**Strain along [010] under uniaxial stress needed to reach a target uniaxial stress in SiO2 (C2)**

For SiO2 (C2), the question is which strain along [010] under uniaxial stress gives a uniaxial stress of 1.53 GPa, within 0.10 GPa. Calculations with PBE, run in VASP, are used to answer it. Keep in mind that runs exist only for -2, -1, +1 and +2 %, so the answer must be one of these settings.

We begin at −2 %, where the calculation gives −1.34 GPa. The value so far is too low. Since more stretching needs more tensile stress, the next setting to try is +1 %, which gives 0.73 GPa. A straight line through the last two runs reaches the target at about +2.2 %. The nearest available setting is +2 %, which gives 1.48 GPa. That result is close enough to the target of 1.53 GPa, and no further runs are needed.